Target: a formation energy of −2.6121 eV/atom, within 0.0200 eV/atom, among 10 crystals that contain aluminium. Candidates are run one by one with MACE-MPA-0 in MACE. For each candidate, the volume per atom from earlier calculations is as follows.

```
candidate,volume per atom (Å³)
Al3Ga4InSb8 (P1),30.54
Al3Ru2 (I4/mmm),13.78
Al2Ga3As4P (R3m),22.99
AlGa7Sb3As5 (Cm),25.85
TaAl3Ag2 (P4mm),16.54
Al4SbAs3 (P-43m),24.73
Al3CoNiCu (Pm),12.17
AlIn2As3 (I-4m2),27.40
Al4NiCu2Pt (P4/mmm),13.17
Mg5ZnAl3GaO12 (Cm),11.04
```

Among crystals that contain aluminium, a larger volume per atom has mostly gone with a higher formation energy in earlier results, and the choice follows this.

1. First: Al4NiCu2Pt, with a formation energy of −0.5010 eV/atom.
2. That is too high, so a crystal with a smaller volume per atom is next: Mg5ZnAl3GaO12, at 11.04 Å³. It gives −2.6204 eV/atom.

The match to −2.6121 eV/atom identifies this crystal as the one sought. Two runs were made in all.